The question here is at which biaxial strain in the (0001) plane the density of Ge3Sn3N8 (P-6) reaches 6.03 g/cm³, within 0.02 g/cm³. Calculations with PBEsol in VASP 6.6.1 are used to answer it. Only the settings -3, -2, -1 and 0 % can be used for the calculations.

A first run at 0 % gives 5.73 g/cm³. With the result too low, the choice of the next setting follows from the fact that stretching a crystal usually lowers its density. Running -2 % gives 5.93 g/cm³.

A straight line through the last two runs reaches the target at about -3.0 %. The nearest available setting is -3 %, which gives 6.04 g/cm³. With this result inside the tolerance, the search for 6.03 g/cm³ is complete after three runs.